### Searching crystals that contain gallium for a given minimum direct gap

Which of 11 crystals that contain gallium has a minimum direct gap of 1.487 eV, within 0.200 eV? I calculate the minimum direct gap with G0W0@PBEsol in VASP 6.6.1, one candidate at a time. The crystal structures used here had already been relaxed with PBEsol.

The table below gives the mean atomic mass of each candidate, which is known in advance.

| candidate | mean atomic mass (u) |
|---|---|
| Al3GaO6 (Cm) | 25 |
| ScGaO3 (P6_3/mmc) | 33 |
| GaAgO2 (R-3m) | 52 |
| Ga3SbP2 (I-4m2) | 65 |
| Sc2AlGaO6 (P-6m2) | 28 |
| Ga2AsP (R3m) | 61 |
| AlGa4InP6 (R3) | 51 |
| Sc2GaN3 (I4/mmm) | 34 |
| ScGaN2 (P-6m2) | 36 |
| AlGaPN (Pmc2_1) | 35 |
| AlGa2InP4 (P-4m2) | 51 |

Within crystals that contain gallium, the earlier data show that a higher mean atomic mass usually means a smaller minimum direct gap. This guides which crystal I look at next. First I calculate ScGaN2, which gives 1.203 eV. That is too low, so I turn to a crystal with a lower mean atomic mass: Sc2GaN3, whose mean atomic mass is 34 u. It gives 1.556 eV. This is the crystal I was looking for, so the search ends here.